Matching the density of TaW3Se8 (P-6m2) to a goal through the biaxial strain in the (0001) plane

The question here is at which biaxial strain in the (0001) plane the density of TaW3Se8 (P-6m2) reaches 9.230 g/cm³, within 0.020 g/cm³. We answer it with rev-vdW-DF2 calculations in VASP 6.6.1. The available settings are limited to -1.6, -0.8, 0, +0.8 and +1.6 %.

The first run, at 0 %, gives 9.007 g/cm³. Our current value is too low, and stretching a crystal usually lowers its density. The search therefore moves to -1.6 %, which gives 9.235 g/cm³.

The result falls within the tolerance, so the search is finished after two runs. To hit 9.230 g/cm³ exactly, interpolation between the runs suggests a setting of about -1.565 %.